At which thickness of a film with (11-20) faces does MgSiN2 (P3m1) have an electron affinity of 2.877 eV? We accept a deviation of 0.030 eV. The calculations use PBE0@PBE in GPAW. We did not relax the structures with the same method. The relaxation was done before, with PBE. The available settings are 4.7, 6.2, 7.8 and 9.3 Å. No other values can be used.

The search starts at 7.8 Å, with a result of 2.403 eV.

The result is below the target. To find the direction, we run at 9.3 Å. This gives 2.302 eV.

Wrong direction. We go to the other side, to 4.7 Å, and get 2.896 eV.

The result is within the tolerance. The search is done.

The following table gives each run from the steps above, in the order they were made.

```
thickness (Å)  electron affinity (eV)
7.8                             2.403
9.3                             2.302
4.7                             2.896
```